We ask which of 11 crystals that contain bismuth has a formation energy of -2.1529 eV/atom, within 0.0800 eV/atom. The formation energy is calculated with PBEsol in the unnamed plane-wave code, one candidate at a time. As a starting point, the following table gives the mean nearest-neighbour distance of each candidate, taken from earlier calculations.

| candidate | structure | mean nearest-neighbour distance (Å) |
|---|---|---|
| Tl3BiSe3 | R3m | 2.87 |
| Gd4BiSbN4 | P4/mmm | 2.50 |
| NbBiO4 | P-1 | 1.98 |
| LiBiO3 | R-3c | 1.95 |
| K2BiSbTe4 | C2/m | 3.18 |
| AlIn2BiAs2 | Cm | 2.58 |
| Bi2SCl2O | P-4m2 | 2.76 |
| GeBi2Te2S2 | Imm2 | 2.66 |
| In2BiBr | Imm2 | 2.95 |
| LaAl2BiO6 | P4_2/mcm | 2.02 |
| K2TaBiO6 | Amm2 | 2.15 |

The choice of candidates is guided by earlier results for crystals that contain bismuth, in which a larger mean nearest-neighbour distance usually came with a higher formation energy. The search starts with K2BiSbTe4, whose formation energy is found to be -0.5544 eV/atom. Being above the target, this result leads us to Gd4BiSbN4, which has a smaller mean nearest-neighbour distance of 2.50 Å. The calculation returns -0.9279 eV/atom. This is too high, so a crystal with a smaller mean nearest-neighbour distance is chosen next: NbBiO4, with a mean nearest-neighbour distance of 1.98 Å. It gives -2.1768 eV/atom. The search thus ends with this crystal, which matches the target of -2.1529 eV/atom within the tolerance. In total it took three runs.